Which of 13 point defects in crystals that contain nitrogen has a substitution energy of 3.031 eV, within 0.300 eV? To answer this, the substitution energy is calculated for one candidate at a time with r2SCAN in VASP. Values of the change in volume per atom for all candidates, obtained in earlier calculations, are collected in the table below.

| candidate | crystal structure | defect | change in volume (%) |
|---|---|---|---|
| B3PN2 | P3m1 | Ge-doped, cell of 24 atoms | 0.7 |
| TiMoCN | P3m1 | F-doped, cell of 32 atoms | 0.9 |
| Al5GaN6 | P31m | O-doped, cell of 36 atoms | 1.0 |
| Hf2TiCN2 | P-3m1 | Zr-doped, cell of 24 atoms | 0.4 |
| GaAlN2 | Cm | As-doped, cell of 24 atoms | 7.3 |
| TaNb2CN2 | P3m1 | Mo-doped, cell of 24 atoms | -0.6 |
| TaN | NiAs type | O-doped, cell of 36 atoms | 0.3 |
| CuBC4N4 | P-43m | In-doped, cell of 40 atoms | 2.6 |
| B2PN | P-4m2 | Se-doped, cell of 32 atoms | 1.4 |
| CuCSN | P6_3mc | Se-doped, cell of 32 atoms | 2.1 |
| Ta2NbN3 | P-6 | Pb-doped, cell of 36 atoms | 3.2 |
| Zr2Hf2CN3 | P3m1 | Sn-doped, cell of 32 atoms | 0.7 |
| GaIn5N6 | P31m | Sn-doped, cell of 36 atoms | 0.5 |

Previous work on point defects in crystals that contain nitrogen shows that a larger change in volume per atom usually goes with a higher substitution energy. Within point defects in crystals that contain nitrogen, this serves as a guide when choosing which candidate to calculate. The search starts with Pb-doped Ta2NbN3, which gives 8.093 eV. Since the result exceeds the target, O-doped TaN is chosen next for its smaller change in volume per atom of 0.3 %. Its value is -0.562 eV. On a straight line through the two latest results, the target corresponds to a change in volume per atom of about 1.5 %. Among the remaining candidates Se-doped B2PN is nearest, with 1.4 %. Its value is 2.889 eV. This is the crystal sought, as its value is close enough to 3.031 eV.